Among crystals that contain sulfur, a crystal with the wanted minimum direct gap

The minimum direct gap of 13 crystals that contain sulfur is calculated one by one with revTPSS in VASP until one comes within 0.06 eV of 1.19 eV. Structural relaxation had been done earlier, with r2SCAN. The candidates are listed below together with their known mean atomic masses.

```
candidate  structure  mean atomic mass (u)
MgCdSeS         Pmm2                  61.9
Cd3Se2S       Cmc2_1                  87.9
ZnCd2Se2S         Cm                  80.0
ZnS           P6_3mc                  48.7
CdS           P6_3mc                  72.2
MgCdS2        P4/mmm                  50.2
MgCdC2S6         R-3                  35.3
Zn5Se2S3       I-4m2                  58.1
CoAsS         Pca2_1                  55.3
BPS4             I-4                  28.3
Hg2Pb3S5        C2/m                 118.3
ZnS         wurtzite                  48.7
Ba2TeS          R-3m                 108.6
```

Since earlier results for crystals that contain sulfur show that those with a higher mean atomic mass mostly have a smaller minimum direct gap, the mean atomic mass of each candidate offered a guide to where its minimum direct gap would lie.

1. The first candidate is MgCdSeS, and its minimum direct gap comes out as 1.82 eV.
2. With the value too high, a candidate with a higher mean atomic mass follows. Cd3Se2S, whose mean atomic mass is 87.9 u, gives 0.97 eV.
3. According to a straight line through the last two results, a mean atomic mass of about 81.2 u should meet the target. The closest of the remaining crystals is ZnCd2Se2S, with 80.0 u, which gives 0.97 eV.
4. The result lies below the target. The next candidate therefore has a lower mean atomic mass: CdS, at 72.2 u, which gives 1.24 eV.

The search ends here, as this crystal is the one that was looked for.